Among 13 crystals of space group I-4, find one with a band gap of 0.6 eV (tolerance 0.1 eV). Calculations: r2SCAN in GPAW 26.7.0, one candidate per run. The mean atomic mass is already known for each candidate:

```json
[
  {"candidate": "HfGe2SnO8", "mean atomic mass (u)": 47.5},
  {"candidate": "Mg2SiGeAs4", "mean atomic mass (u)": 56.1},
  {"candidate": "ZrZnCu2Se4", "mean atomic mass (u)": 74.9},
  {"candidate": "Cd2SiGeAs4", "mean atomic mass (u)": 78.2},
  {"candidate": "ZnAu2SiS4", "mean atomic mass (u)": 77.0},
  {"candidate": "MgZnSn2As4", "mean atomic mass (u)": 78.3},
  {"candidate": "Al4SeC2S", "mean atomic mass (u)": 30.4},
  {"candidate": "NaAl2AgSe4", "mean atomic mass (u)": 62.6},
  {"candidate": "CdGe2SnP4", "mean atomic mass (u)": 62.5},
  {"candidate": "CaCu2GeTe4", "mean atomic mass (u)": 93.8},
  {"candidate": "Li2ZnSiS4", "mean atomic mass (u)": 29.4},
  {"candidate": "Na2HgI4", "mean atomic mass (u)": 107.7},
  {"candidate": "Ba2WTeO8", "mean atomic mass (u)": 59.5}
]
```

Earlier results for crystals of space group I-4 show that a higher mean atomic mass mostly goes with a smaller band gap, which guides the choice here.

ZnAu2SiS4 goes first and gives a band gap of 1.0 eV.

Since the value is too high, the next candidate is MgZnSn2As4, whose mean atomic mass is higher (78.3 u). Result: 0.6 eV.

That is the one, so no further candidates need to be checked.